The aim here is to find the shear strain between [110] and [001] at which the minimum direct gap of MgSe (rock salt) reaches 4.06 eV, to within 0.02 eV. This was done with calculations using PBE0@PBE in GPAW. Prior to the calculations reported here, each structure was relaxed with PBEsol. In practice, runs were possible at the following settings and no others: 0, +1.8, +3.6 and +5.4 %.

A first run was made at +5.4 %, and the result is 3.94 eV. The first run used the setting at one end of the available range, and the value it gave was too low. This meant that only the settings on one side of it were left to try, so the next run used +3.6 %, which gave 4.05 eV. Since this is within the tolerance, the search stopped at this point, having taken two runs.